Which of 14 crystals of space group P2_1/c has a transverse speed of sound of 3.644 km/s, within 0.100 km/s? We calculated the transverse speed of sound with MACE-MPA-0 in MACE, one candidate at a time.

Values of the mean nearest-neighbour distance from earlier calculations are collected for all candidates in the following table.

| candidate | mean nearest-neighbour distance (Å) |
|---|---|
| IrRuO4 | 2.019 |
| TaIrO4 | 2.036 |
| ScNbO4 | 2.021 |
| CaMgO4 | 1.741 |
| VWO4 | 1.992 |
| GeSnO4 | 1.934 |
| TaNbO4 | 2.037 |
| NbAlO4 | 1.906 |
| Sn2Sb2O7 | 1.973 |
| CaMg2WO6 | 2.000 |
| TaRuSe4 | 2.518 |
| SnPTe3 | 2.576 |
| ZrGeO4 | 1.949 |
| CaLa2HfO6 | 2.173 |

For crystals of space group P2_1/c, earlier results indicate that the transverse speed of sound is mostly lower where the mean nearest-neighbour distance is larger. The search made use of this relation. For TaRuSe4, the first candidate, the calculation yields 2.447 km/s. The value lies below the target. The next candidate, CaLa2HfO6, has a smaller mean nearest-neighbour distance of 2.173 Å and gives 3.010 km/s. A straight line through the two most recent results meets the target at a mean nearest-neighbour distance near 1.784 Å. The nearest remaining candidate, CaMgO4 with 1.741 Å, gives 3.652 km/s. The result lies within the tolerance, and this crystal is therefore the one sought.